Calculations with G0W0@PBE in ABINIT are used to find at which biaxial strain in the (11-20) plane the minimum direct gap of LaYO3 (P3m1) comes to 5.795 eV, within 0.010 eV. The crystal structures were relaxed beforehand with PBE. Calculations can be done at -3.6, -2.4, -1.2 and 0 % only.

At 0 %, the first run gives 5.930 eV. The search started at an end of the range. That result is too high. The remaining settings all lie on one side. We run -2.4 % next and obtain 5.790 eV. The result meets the target of 5.795 eV within the tolerance. The search ends after two runs.